### Search among crystals of space group Cm for a given minimum direct gap

Among 11 crystals of space group Cm, one is sought whose minimum direct gap lies within 0.040 eV of 0.416 eV. The minimum direct gap is obtained candidate by candidate from rev-vdW-DF2 calculations in CP2K. The geometries were taken from an earlier relaxation with PBE+D3(BJ).

The mean atomic mass of each candidate is already known and is listed below.

| candidate | mean atomic mass (u) |
|---|---|
| Mo2SeS3 | 61.18 |
| W2MoSeS5 | 78.10 |
| Mo5Te3Se7 | 94.36 |
| W3MoSe2S6 | 83.15 |
| W4Te3Se5 | 126.08 |
| W2MoSe2S4 | 83.31 |
| NbReWS6 | 72.81 |
| Hf4Se7S | 108.23 |
| Hf2SeS3 | 88.69 |
| In3Se2S | 89.08 |
| ZrHf2Se4S2 | 92.02 |

Among crystals of space group Cm, a higher mean atomic mass has mostly gone with a smaller minimum direct gap in earlier results, and the choice is guided by this.

1. W2MoSeS5 is taken first. Its minimum direct gap is 1.454 eV.
2. The result exceeds the target. The next candidate is therefore Hf4Se7S, whose mean atomic mass is higher at 108.23 u, and it yields 0.403 eV.

The result falls within the tolerance of the target, so this is the crystal being sought.